Tuning the density of HfTiSiGe (Pmm2) by pressure

We seek the pressure that brings the density of HfTiSiGe (Pmm2) to 8.526 g/cm³, within 0.030 g/cm³, using PBE calculations in VASP. Given: calculations can be carried out at 0, 2, 4, 6 and 8 GPa and at no intermediate or further setting.

First run, at 0 GPa: 7.987 g/cm³. The value is too low. Given that pressure raises the density, the appropriate next setting is 4 GPa. The run with 4 GPa gives 8.277 g/cm³.

Estimate (straight line, last two runs): 7.4 GPa. Available setting closest to it: 8 GPa, with 8.537 g/cm³. That meets the target of 8.526 g/cm³ within the tolerance, so no further run is needed.